What biaxial strain in the (0001) plane gives PdIr (R-3m) the strain normal to the plane we want?

The question here is which biaxial strain in the (0001) plane brings the strain normal to the plane of PdIr (R-3m) to 1.661 %, within 0.200 %. We answer it with PET-OMat-S calculations in UPET. The possible settings are -2.4, -1.2, +1.2 and +2.4 %. Runs at other values are not an option.

A first calculation at -1.2 % yields 0.861 %. Physics gives a clear hint here, since a crystal that is stretched in a plane usually gets thinner across it. As the value so far is too low, the next step is -2.4 %, which yields 1.787 %. This is close enough to the target of 1.661 %, and the search stops.